Which share of Se replaced by S gives SbSeI (Pnma) a lattice parameter a of 8.4545 Å? A deviation of up to 0.0100 Å is accepted. The lattice parameter a is calculated with PBE+D3(BJ) in VASP. Runs are possible only at 0, 25, 50, 75 and 100 %.

At 50 %, the result is 8.5494 Å.
The value is too high, and one point gives no direction. A second run at 25 % gives 8.5873 Å.
The step went the wrong way. A run at 75 %, on the opposite side, gives 8.4898 Å.
The linear estimate from the last two runs is about 93 %. We take 100 %, the nearest available, and obtain 8.4333 Å.
No setting meets the target of 8.4545 Å. The neighbouring settings 75 % and 100 % bracket it, but neither result is within the tolerance. The closer one is 100 %, with 8.4333 Å. A straight line between the two results reaches 8.4545 Å at about 91 %.

Here are all the runs, in the order they were done.

| share replaced (%) | a (Å) |
|---|---|
| 50 | 8.5494 |
| 25 | 8.5873 |
| 75 | 8.4898 |
| 100 | 8.4333 |